Which of 11 crystals that contain titanium has a longitudinal speed of sound of 7.103 km/s, within 0.200 km/s? The longitudinal speed of sound is calculated for one candidate at a time with PBEsol in VASP 6.6.1. Each candidate's mean atomic mass is available in advance, as listed here.

```
candidate            mean atomic mass (u)
Ti3Al2W3 (R32)                       93.6
Ti2TaGe6 (C222)                      79.2
TiW2 (I4/mmm)                       138.5
Ti4PdPt3Sn4 (P-43m)                 113.2
TiNb2Si2 (P4/mbm)                    58.0
TiSi (Cmcm)                          38.0
TiRuO4 (I4_1md)                      35.5
Ti3AuC (Pm-3m)                       70.5
SrSc2TiO6 (Imm2)                     32.1
TiSiO4 (F-43m)                       23.3
TiC (rock salt)                      29.9
```

In earlier results for crystals that contain titanium, the longitudinal speed of sound is mostly lower when the mean atomic mass is higher. This is used to choose the next candidate.

For TiSi (Cmcm), the first candidate, the longitudinal speed of sound comes out as 8.088 km/s.

This is too high, so the next candidate has a higher mean atomic mass: TiNb2Si2, with 58.0 u. It gives 7.663 km/s.

Joining the last two results by a straight line, the target corresponds to a mean atomic mass near 84.4 u. Next is Ti2TaGe6, at 79.2 u, giving 5.843 km/s.

The straight line through the last two results reaches the target at a mean atomic mass of about 64.5 u, and Ti3AuC (70.5 u) is closest among those left. It gives 6.438 km/s.

After four runs, no match was found. The results so far and the rule that guided the search place the wanted mean atomic mass between 58.0 u and 70.5 u, and no untried candidate falls in that range. The closest result was that of TiNb2Si2, at 7.663 km/s.